Progress on screening films that contain barium by ionisation energy

The aim here is to find, among 12 films that contain barium, one with an ionisation energy of 3.7 eV to within 0.2 eV. Each candidate gets its own PBEsol calculation in GPAW, one after the other. Here is the band gap of every candidate, as found in earlier calculations.

```
candidate       crystal structure                     film  band gap (eV)
BaCa2F6(10-10)              P-3m1                   10.5 Å          5.739
BaTlSiH(11-20)               P3m1                    4.5 Å          0.217
BaCaTe2(110)                    –  10 Å, Ca at the surface          1.505
BaCaZr2O6(100)               Imm2                    5.8 Å          3.459
BaCSNCl(010)               P2_1/m                    9.2 Å          3.960
BaSrSn2S4(010)                  –  12 Å, Sr at the surface          1.660
Ba3Cl5F(10-10)                  –   14 Å, F at the surface          4.789
Ba2PtH6(110)                 Cmce                    8.2 Å          1.958
BaSr2O3(10-10)              P-3m1                   12.8 Å          0.596
Ba2PCl(11-20)                R-3m                    9.2 Å          1.155
BaO2(001)                  I4/mmm                   10.1 Å          2.151
Ba2LaSbO6(010)               C2/m                    9.1 Å          2.041
```

In earlier results for films that contain barium, those with a larger band gap have tended to show a higher ionisation energy, and we use that to choose the next candidate.

The first candidate is BaO2(001), and it gives 4.4 eV. The value is too high, so we went for BaCaTe2(110), which has a smaller band gap of 1.505 eV. It gives 4.6 eV. For BaCaTe2(110) the result moved away from the target, which shows that the band gap alone does not settle it. The search continues. To bring the value down to the target, we chose a crystal with a smaller band gap, namely BaTlSiH(11-20) at 0.217 eV. The result is 3.6 eV. This crystal meets the target of 3.7 eV, which completes the search.